To see where the change in volume per atom of TaO2F (P4_2/mmc) comes to -0.829 % within 0.100 %, I varied the pressure and calculated each case with PBE in Quantum ESPRESSO. The settings available to me are 1.5, 3, 4.5 and 6 GPa, and nothing in between.

I started at 3 GPa and got -1.574 %. That is too low, and from one run I couldn't tell which way to go, so I tried 6 GPa next. It gave -3.018 %.

From a linear estimate based on the last two results, the target should lie near 1.5 GPa. I ran the closest available setting, 1.5 GPa, and got -0.804 %. This meets the target of -0.829 % within the tolerance, and I ended the search after three runs.